I searched for the share of Al replaced by Ga at which the maximum atomic spin moment of TiAl3O6 (R3) is 0.771 μB, give or take 0.004 μB, using WC in GPAW. Relaxation of the structures was done earlier, with PBEsol. For the setting itself, the options are limited to 0, 33.3, 66.7 and 100 %.

I started at 33.3 %, which gave 0.760 μB. Too low, but with only one run I couldn't tell which way to move. A second run at 100 % gave 0.679 μB. That went the wrong way, so I tried 0 %, on the other side. It gave 0.771 μB. This lands close enough to the target of 0.771 μB, and the search ended after three runs.